Among 14 gallium-doped crystals that contain oxygen, which one has a change in volume per atom close to 1.5 %? We accept anything within 0.1 %. Each run is a SevenNet-l3i5+D3(BJ) calculation in SevenNet 0.13.0. We start from what earlier calculations give us. That is the distance to the site's neighbours of every candidate, listed below.

\begin{tabular}{lrrr}
\hline
candidate & crystal structure & defect & mean distance to neighbours (Å) \\
\hline
MgCdSn2O6 & R3 & Ga-doped, cell of 40 atoms & 2.050 \\
SrTiGeO5 & P2\_1/c & Ga-doped, cell of 32 atoms & 1.849 \\
Sr2HfSnO6 & I4/m & Ga-doped, cell of 40 atoms & 2.028 \\
ScInO3 & R3c & Ga-doped, cell of 40 atoms & 2.077 \\
BaAl2Si2O8 & P-3 & Ga-doped, cell of 39 atoms & 1.830 \\
CdO & P4\_2/mnm & Ga-doped, cell of 32 atoms & 1.895 \\
Al2O3 & C2/m & Ga-doped, cell of 30 atoms & 2.003 \\
MgZn3O4 & I-42m & Ga-doped, cell of 32 atoms & 1.892 \\
GeSn3O8 & Immm & Ga-doped, cell of 24 atoms & 2.021 \\
Be4TeO7 & F-43m & Ga-doped, cell of 48 atoms & 1.806 \\
AlBiO3 & R3c & Ga-doped, cell of 40 atoms & 1.980 \\
ScAlO3 & R32 & Ga-doped, cell of 40 atoms & 2.029 \\
ZrGeO4 & I4\_1/a & Ga-doped, cell of 24 atoms & 1.870 \\
ZnCdSiGeO6 & R3 & Ga-doped, cell of 40 atoms & 1.993 \\
\hline
\end{tabular}

For gallium-doped crystals that contain oxygen, a larger distance to the site's neighbours mostly goes with a smaller change in volume per atom. That is what earlier results show. So it guides which candidate we pick.

First up is Ga-doped ZrGeO4, which gives 1.1 %.

That is too low. So we want a crystal whose distance to the site's neighbours is smaller. We take Ga-doped SrTiGeO5, with a distance to the site's neighbours of 1.849 Å. It gives 0.3 %.

The result for Ga-doped SrTiGeO5 moved away from the target. That goes against the rule of thumb. So the distance to the site's neighbours is not all that matters. We fell short. So we pick Ga-doped Be4TeO7, which has a smaller distance to the site's neighbours of 1.806 Å. The result is 2.3 %.

Fit a line through the two latest results. It suggests a distance to the site's neighbours of roughly 1.823 Å. Among the rest, Ga-doped BaAl2Si2O8 is closest with 1.830 Å. That gives 1.6 %.

This is close enough to 1.5 %. So this crystal is the one we wanted.